This search asks which of 10 crystals that contain zinc reaches a minimum direct gap of 1.43 eV, within 0.07 eV. The minimum direct gap is computed for a single candidate at each step, with rSCAN in VASP 6.6.1. Structural relaxation was done in a separate step with LDA, ahead of these calculations. Below, each candidate is listed with its mean atomic mass, which we already know.

| candidate | structure | mean atomic mass (u) |
|---|---|---|
| MgZn3PbS5 | R3m | 58.8 |
| ZnCu2SiS4 | I-42m | 43.6 |
| ZnCdTeSe | Pmm2 | 96.1 |
| MgZnO2 | P-4m2 | 30.4 |
| ZnCu2SiTe4 | I-42m | 91.4 |
| ZnCu2SiSe4 | I-42m | 67.1 |
| MgZn3CdS5 | R3m | 49.3 |
| Mg2ZnO3 | P-3m1 | 27.0 |
| MgZnO2 | Cmmm | 30.4 |
| MgZn3HgS5 | R3m | 58.1 |

Among crystals that contain zinc, a higher mean atomic mass has mostly gone with a smaller minimum direct gap in earlier results, which helps us decide what to try.

For MgZnO2 (P-4m2), the first candidate, we obtain 2.33 eV. We need to come down, so we try a higher mean atomic mass: MgZn3CdS5 at 49.3 u, which gives 2.34 eV. This time the rule of thumb fails: MgZn3CdS5 takes us further from the target, which shows that the mean atomic mass alone does not decide the outcome. We continue. We need to come down, so we try a higher mean atomic mass: ZnCu2SiSe4 at 67.1 u, which gives 0.92 eV. A straight line through the last two results puts the target at a mean atomic mass of about 60.7 u. Of the crystals left, MgZn3PbS5 comes nearest, at 58.8 u, and gives 1.41 eV. This crystal is the one we were looking for, and the search stops here.